# Search over pressure for the target density of GeTe (R3m)

The aim here is to find the pressure at which GeTe (R3m) has a density of 5.795 g/cm³, to within 0.030 g/cm³. The runs were done with PBE in CP2K 2026.2. Calculations are available only at the following settings: 0, 1, 2, 3 and 4 GPa.

The first run, at 4 GPa, gives 6.374 g/cm³. The value so far is too high. Since pressure raises the density, the next setting to try is 2 GPa, which gives 6.115 g/cm³. A straight line through the last two runs reaches the target at about -0.5 GPa. The nearest available setting is 0 GPa, which gives 5.784 g/cm³. This is within the tolerance of the target, so the search stops here after three runs.